### Finding the pressure that gives AlP (zinc blende) a chosen minimum direct gap

The aim here is to find the pressure at which the minimum direct gap of AlP (zinc blende) comes to 4.462 eV, within 0.020 eV. Each step is an HSE06@PBE calculation run in GPAW 26.7.0. Structural relaxation was carried out earlier with PBEsol and not repeated for these calculations. Since calculations could be done at 0, 1.5, 3 and 6 GPa only, the question must be answered among these values.

The first run, at 0 GPa, gives 4.147 eV. The first run used a setting at the end of the available range, and its result was too low. Only settings on one side therefore remain, and the next to try is 1.5 GPa, which gives 4.303 eV. A straight line through the last two runs reaches the target at about 3.0 GPa. The nearest available setting is 3 GPa, which gives 4.449 eV. The result is therefore acceptable and no further runs are needed.